Out of 13 films with (001) faces, which one has an ionisation energy of 6.9 eV, to within 0.2 eV? I calculated the candidates one by one with HSE06 in VASP 6.6.1. The atomic positions and cell shapes were taken from a prior PBEsol relaxation. The band gap values below come from earlier calculations, one for each candidate.

```
candidate,crystal structure,film,band gap (eV)
NbInO4(001),P2/c,7.7 Å,4.19
HfTiO4(001),P2/c,10.1 Å,3.71
Al2O3(001),C2/m,10.9 Å,4.42
MgO(001),rock salt,8.4 Å,4.95
PdRuSi2(001),P2_1,4.7 Å,0.55
Sc2GaN3(001),I4/mmm,19.7 Å,1.39
CaTiO3(001),Pnma,10.7 Å,4.31
NaAsF6(001),Fm-3m,4.0 Å,7.85
Ta2O5(001),C2/c,13.4 Å,4.08
ZrGeO4(001),I4_1/a,5.3 Å,5.39
La2O3(001),P-3m1,18.1 Å,5.34
Si(001),diamond,"12.2 Å, H-capped",1.76
CsTlCl2(001),–,"14 Å, Tl at the surface",4.52
```

To choose the next candidate, it helps that for films with (001) faces a larger band gap has mostly gone with a higher ionisation energy in earlier results. First up is Sc2GaN3(001), and its ionisation energy is 4.1 eV. Since the result is too low, I moved to a crystal with a larger band gap, namely NbInO4(001) (4.19 eV), which gives 7.6 eV. Drawing a straight line through the last two points, the target corresponds to a band gap near 3.63 eV. The nearest remaining crystal is HfTiO4(001) (3.71 eV), which gives 7.0 eV. That is within tolerance, so this crystal is the answer to the search.